Among 10 crystals that contain lead, we seek one with an elastic constant C12 of 69.39 GPa (within 3.00 GPa). Candidates are calculated singly, with HSE06 in the unnamed code, until one meets this.

Earlier calculations give the mean nearest-neighbour distance for every candidate, as set out in the following table.

| candidate | mean nearest-neighbour distance (Å) |
|---|---|
| RhPb (NiAs type) | 2.7364 |
| CdPbSe2 (P4/mmm) | 2.9710 |
| CaPbO3 (R-3) | 2.1700 |
| PbS (rock salt) | 2.9844 |
| PtPb (NiAs type) | 2.7965 |
| PtPb2 (fluorite) | 2.9167 |
| IrPb (NiAs type) | 2.7594 |
| FeCo2Pb (Heusler) | 2.6554 |
| PdPb (NiAs type) | 2.8040 |
| AuPb (NiAs type) | 2.9009 |

For crystals that contain lead, previous results indicate that the elastic constant C12 is mostly lower where the mean nearest-neighbour distance is larger. The search makes use of this when choosing the next crystal.

We start with PtPb2. Its elastic constant C12 is 59.30 GPa. That is too low, so the next candidate is a crystal with a smaller mean nearest-neighbour distance: PdPb, whose mean nearest-neighbour distance is 2.8040 Å. It gives 85.02 GPa. From the last two results, a straight line suggests a mean nearest-neighbour distance of about 2.8725 Å. The remaining candidate closest to this is AuPb (2.9009 Å), giving 61.75 GPa. At this point the search stops. To fit, a crystal would need a mean nearest-neighbour distance somewhere between 2.8040 Å and 2.9009 Å, as the rule behind the search and the values obtained so far suggest. None of the untried candidates has a mean nearest-neighbour distance in that interval. The nearest value was 61.75 GPa, for AuPb.